## A crystal with the wanted effective electron mass among crystals that contain selenium

Among 9 crystals that contain selenium, I looked for one with an effective electron mass of 0.51 mₑ, within 0.02 mₑ, calculating one at a time with mBJ in VASP 6.6.1. Before these calculations, I relaxed the structures with r2SCAN+D3(BJ). The table below collects the band gap of the candidates from earlier calculations.

| candidate | band gap (eV) |
|---|---|
| InSbSe3 (R3m) | 0.865 |
| Th2Se3S3 (Pm) | 2.200 |
| Al4Se3S (P3m1) | 1.974 |
| ThSe3 (P2_1/m) | 1.757 |
| Se2C (Pnma) | 2.447 |
| In2Se2S (P-3m1) | 0.995 |
| Al8Te2Se3S3 (Cm) | 1.897 |
| Hg2SeS (P2_1/m) | 1.878 |
| In8Te2Se3S3 (Cm) | 1.254 |

For crystals that contain selenium, previous results suggest that the band gap and the effective electron mass mostly rise together. Candidates with a larger band gap should therefore have a larger effective electron mass, and I chose on that basis. In8Te2Se3S3 came first and gave 0.19 mₑ. Since the result was too low, I moved to a crystal with a larger band gap, ThSe3 (1.757 eV), and got 0.50 mₑ. That puts it within the tolerance, so I stopped the search with this crystal.